**A screen of crystals of space group Pa-3 by entropy at 298 K**

The target is an entropy at 298 K of 32.3 J/(K·mol of atoms), within 0.3 J/(K·mol of atoms). There are 8 crystals of space group Pa-3 to choose from. Candidates are calculated one by one, using PBEsol in VASP 6.6.1.

For each candidate, the mean atomic mass is known in advance. It is shown below.

| candidate | mean atomic mass (u) |
|---|---|
| PtAs2 | 115 |
| FeTe2 | 104 |
| RuTe2 | 119 |
| SiP2 | 30 |
| PdSb2 | 117 |
| NiAs2 | 70 |
| FeSe2 | 71 |
| PdAs2 | 85 |

The choice is guided by earlier results. In crystals of space group Pa-3, the mean atomic mass and the entropy at 298 K mostly rise together. A higher mean atomic mass points to a higher entropy at 298 K.

Start with SiP2. The calculation gives 19.3 J/(K·mol of atoms).

Too low. The next candidate needs a higher mean atomic mass. That is FeTe2, at 104 u. Its result is 31.4 J/(K·mol of atoms).

The last two results define a straight line. That line meets the target at a mean atomic mass near 110 u. So PtAs2 is next, at 115 u. It yields 29.7 J/(K·mol of atoms).

This step went the wrong way. PtAs2 was chosen for its mean atomic mass, but the result moved away. The mean atomic mass alone does not decide. The search continues. Being below the target, this calls for a higher mean atomic mass. The next candidate is therefore RuTe2, whose mean atomic mass of 119 u leads to 32.2 J/(K·mol of atoms).

This crystal meets the target of 32.3 J/(K·mol of atoms). The search is complete.